The search runs over 14 crystals that contain ruthenium. The target density is 10.629 g/cm³, within 0.200 g/cm³. One candidate at a time gets a PBE calculation in CP2K 2026.2.

The mean atomic mass is available for all candidates. Here are the values:

| candidate | structure | mean atomic mass (u) |
|---|---|---|
| NiRuGe2 | P2_1 | 76.3 |
| RuMoSi | P-62m | 75.0 |
| RuSb4 | P2_1/c | 117.6 |
| CaRu2PbO6 | Imm2 | 54.5 |
| RhRu3N | Pm-3m | 84.0 |
| CuRu2 | P4/mmm | 88.6 |
| ZrRuN2 | R-3m | 55.1 |
| RuWSi | half-Heusler | 104.3 |
| RuMo | CsCl type | 98.5 |
| KLaRuO4 | I4mm | 49.0 |
| Co2PdRuSi8 | Pmmm | 45.8 |
| TaRuS4 | P2_1/c | 68.4 |
| SrRuO3 | Pnma | 47.3 |
| Ru2Mo | cubic Laves | 99.4 |

Here is a rule of thumb for crystals that contain ruthenium. When the mean atomic mass is higher, the density is mostly higher, too. Earlier results support this, and we use it to choose. We start with CuRu2. The result is 9.421 g/cm³. The result is too low, so the next mean atomic mass should be higher. RuWSi has 104.3 u. It gives 10.539 g/cm³. That result falls inside the tolerance. The search ends here with this crystal, after two runs.